Aim: find the pressure at which GeO2 (rutile) has a band gap of 3.859 eV, within 0.040 eV. Method: r2SCANh, run in the unnamed code. The structures had been relaxed beforehand with PBEsol. Runs are possible only at 0, 5, 10 and 15 GPa.

At 0 GPa, the first calculation gives 3.288 eV. The first run used the setting at one end of the range, and its value was too low. Only settings on one side remain, so 5 GPa is next. It gives 3.565 eV. Drawing a straight line through the last two results puts the target near 10.3 GPa. At 10 GPa, the nearest available, the value is 3.831 eV. This lies close enough to the target of 3.859 eV, and the search stops after three runs.